To find the strain along [010] under uniaxial stress at which the mean nearest-neighbour distance of Cu3Au3Sn2 (Amm2) comes to 2.695 Å (within 0.001 Å), I did a series of PET-OMat-S calculations with UPET. For the setting itself, the options are limited to -4.5, -3, -1.5 and 0 %.

Starting at 0 %, the calculation gave 2.685 Å.

After the first result came back too low at an end of the range, the search could only go one way. -3 % was next in line and returned 2.690 Å.

That went the right way but not far enough, so I went further, to -4.5 %. It gave 2.695 Å.

Since that falls inside the tolerance, no further runs were needed. In total it took three runs.

The table that follows lists the same runs again, in the order in which they were made.

```
strain (%)  mean nearest-neighbour distance (Å)
0                                         2.685
-3                                        2.690
-4.5                                      2.695
```